Search among sheets that contain selenium for a target minimum direct gap

This search covers 12 sheets that contain selenium. It looks for a minimum direct gap of 0.56 eV, within 0.04 eV. Each run is a PBE+D3(BJ) calculation in VASP 6.6.1 for a single candidate. Known values of the mean nearest-neighbour distance from earlier calculations are listed for all candidates.

<table>
<tr><th>candidate</th><th>form</th><th>mean nearest-neighbour distance (Å)</th></tr>
<tr><td>Bi2SbAsTe5Se</td><td>single layer</td><td>2.9436</td></tr>
<tr><td>NbBiSe2S2</td><td>2 layers</td><td>2.5238</td></tr>
<tr><td>Re3Se4Cl</td><td>single layer</td><td>2.4822</td></tr>
<tr><td>Zr3Se2S4</td><td>2 layers</td><td>2.5780</td></tr>
<tr><td>GaIn5Se4S2</td><td>single layer</td><td>2.5506</td></tr>
<tr><td>HfSn3Se4S4</td><td>2 layers</td><td>2.6167</td></tr>
<tr><td>ZrSeS</td><td>turned 180°, S over Zr</td><td>2.6013</td></tr>
<tr><td>Sc2Te2Se</td><td>parallel, Te over Sc</td><td>2.7748</td></tr>
<tr><td>GaSe</td><td>2 layers</td><td>2.4614</td></tr>
<tr><td>InBiTe2Se</td><td>parallel, Te over Se</td><td>2.9606</td></tr>
<tr><td>ScBiSb2Te3Se3</td><td>2 layers</td><td>2.8154</td></tr>
<tr><td>BiSbTeSe2</td><td>turned 180°, Se over Sb</td><td>2.9008</td></tr>
</table>

For sheets that contain selenium, earlier results link the mean nearest-neighbour distance to the minimum direct gap. A larger mean nearest-neighbour distance mostly means a smaller minimum direct gap. Candidates are chosen accordingly.

Re3Se4Cl is calculated first. It gives 1.32 eV. The value lies above the target. So the next candidate should have a larger mean nearest-neighbour distance. ScBiSb2Te3Se3 is chosen, at 2.8154 Å. Its result is 0.56 eV. The condition is fulfilled by this crystal. No further candidates are examined.